Screening of crystals of space group P-4m2 for band gap

The objective is to find, among 13 crystals of space group P-4m2, a crystal whose band gap is 2.31 eV within 0.09 eV. Each candidate is calculated separately with HSE06@PBE in GPAW 26.7.0. The geometries were taken from an earlier relaxation with PBEsol. Known values of the mean atomic mass for the candidates are as follows.

```
candidate    mean atomic mass (u)
AlGa2InP4                    50.6
CdPbS2                       95.9
SiGeSn2C4                    48.3
Cd4TeSeS2                    90.0
ZnPbTe2                     131.9
AlGa3P4                      45.0
CdPbSe2                     119.4
Mg4Te3Se                     69.9
SiGeSn2O8                    38.8
Zn4Te3Se                     90.4
Cs2Ge2I3Cl3                  89.8
AlGa7P8                      47.7
Be2TeS                       44.4
```

Earlier results for crystals of space group P-4m2 show that those with a higher mean atomic mass mostly have a smaller band gap. This guides the choice of the next candidate.

The search begins with SiGeSn2O8. Its band gap is calculated as 4.40 eV. Since the result exceeds the target, the next candidate should have a higher mean atomic mass. This is CdPbS2 (95.9 u), which gives 1.75 eV. From a straight line through the previous two results, the target should lie at a mean atomic mass of about 83.8 u. The nearest remaining crystal, Cs2Ge2I3Cl3 at 89.8 u, gives 0.81 eV. Against the expected tendency, Cs2Ge2I3Cl3 gives a result further from the target. The mean atomic mass evidently does not determine the outcome on its own, and the search proceeds. With the result too low, a candidate with a lower mean atomic mass is selected, namely Be2TeS at 44.4 u. It yields 2.31 eV. The crystal sought has thus been found after four runs.